The strain along [0001] under uniaxial stress giving a density of 3.994 g/cm³ ± 0.005 g/cm³ for Si6Ge5Sn (P3m1) is sought. Runs are made with PBEsol in GPAW. Calculations can be carried out at -2, -1, 0, +1 and +2 % and at no other settings.

Run 1, at 0 %: 4.044 g/cm³. The value so far is too high. Since stretching a crystal usually lowers its density, the next setting was taken on the side this indicates: +2 %, which gave 3.997 g/cm³. This is within the tolerance, and the search ends.